### Searching among crystals that contain chlorine for a chosen elastic constant C13

We look for a crystal with an elastic constant C13 of 4.27 GPa, within 0.60 GPa, among 11 crystals that contain chlorine. Each candidate is calculated separately with PET-OMAD-S+D3(BJ), using UPET.

Earlier calculations provide the formation energy for every candidate. These values are collected in the following table.

```
candidate     structure  formation energy (eV/atom)
Zn2NCl             P3m1                      −0.338
Zn2NCl              R3m                      −0.343
YScCl6               R3                      −2.329
NaLiCl2          P4/mmm                      −1.925
CsRbSn2Cl6       P4/mmm                      −1.544
Cs2Sn2Br3Cl3       P4mm                      −1.515
Mg4AsCl5          P-62m                      −1.497
KAuCl4           I4/mcm                      −0.986
Mg4AsBr3Cl2       P-62m                      −1.398
Ca2BrCl3          P-6m2                      −2.281
Zn2PCl             P3m1                      −0.370
```

The search is guided by a trend seen in earlier results for crystals that contain chlorine, where a higher formation energy mostly comes with a higher elastic constant C13. The first candidate is Cs2Sn2Br3Cl3, and its elastic constant C13 comes out as 6.31 GPa. As the result exceeds the target, we turn to a crystal with a lower formation energy, namely CsRbSn2Cl6 (−1.544 eV/atom), which yields 7.34 GPa. Against the rule of thumb, CsRbSn2Cl6 gave a value further from the target. The formation energy alone does not decide the outcome, and the search goes on. As the result exceeds the target, we turn to a crystal with a lower formation energy, namely NaLiCl2 (−1.925 eV/atom), which yields 12.93 GPa. The result for NaLiCl2 moved away from the target, contrary to the rule of thumb, so the formation energy is evidently not all that counts. The search continues. To bring the value down toward the target, we move to a lower formation energy with YScCl6, whose formation energy is −2.329 eV/atom. Its result is 4.57 GPa. The result falls within the tolerance, so this crystal is the one sought, found after four runs.